Among 12 crystals that contain silver, we searched for one with a maximum zone-centre phonon frequency without LO shift of 188.4 cm⁻¹, within 10.0 cm⁻¹, calculating the maximum zone-centre phonon frequency without LO shift with PET-OMat-S in UPET for one candidate at a time.

Prior calculations supplied the mean nearest-neighbour distance for the candidates, which is tabulated as follows.

| candidate | structure | mean nearest-neighbour distance (Å) |
|---|---|---|
| Na6LiAgS4 | C2/m | 2.57 |
| LiAgPd2 | Heusler | 2.72 |
| AgPbN | P6_3mc | 2.42 |
| Sr2Zn5Ag5 | P6mm | 2.80 |
| AlAg | CsCl type | 2.79 |
| MgZrTlAg | F-43m | 3.02 |
| Zn2AlAgTe4 | I-42m | 2.68 |
| Ti2Al2Cu3Ag | Pm | 2.55 |
| Cu3Ag3Sn2 | R3m | 2.74 |
| CoCu2Ag | P2/m | 2.63 |
| Ag3SiP7 | P2_1/m | 2.29 |
| CoCu2Ag3 | P4mm | 2.63 |

Earlier results for crystals that contain silver showed that those with a larger mean nearest-neighbour distance mostly had a lower maximum zone-centre phonon frequency without LO shift. This trend guided the choice of candidates.

1. The search started with Zn2AlAgTe4 and obtained 300.2 cm⁻¹.
2. The value lay above the target, and the search moved to a larger mean nearest-neighbour distance. The candidate AlAg, with a mean nearest-neighbour distance of 2.79 Å, gave 186.9 cm⁻¹.

This crystal was therefore identified as the one sought, and the search ended after two runs.